This section finds the strain along [11-20] under uniaxial stress at which MoC (WC type) has a uniaxial stress of -8.6 GPa, within 0.8 GPa. The runs use PBE in VASP. The available runs are limited to -1.5, -0.75, +0.75 and +1.5 %.

The search starts at +1.5 %. This gives 7.6 GPa. So far the value is too high. It is known that more stretching needs more tensile stress. The search therefore moves to +0.75 %, which gives 3.9 GPa. A straight line through the last two points crosses the target at about -1.78 %. The run at -1.5 %, the nearest setting, gives -8.4 GPa. That is within the tolerance, so no further run is needed.